Reaching a chosen mean nearest-neighbour distance in MgPdSb (half-Heusler) by adjusting the share of Pd replaced by Ag

We determine the share of Pd replaced by Ag at which the mean nearest-neighbour distance of MgPdSb (half-Heusler) reaches 2.727 Å within 0.002 Å, using PBEsol calculations in ABINIT 10.8.3. The accessible settings are limited to 0, 25, 50, 75 and 100 %.

At 50 %, the initial calculation yields 2.731 Å. The value exceeds the target. Since a single run gives no direction, we try 75 % next, obtaining 2.737 Å.

The linear estimate from the last two runs is about 33 %. At 25 %, nearest to it, the result is 2.726 Å. Agreement with the target of 2.727 Å is within the tolerance, which concludes the search after three runs.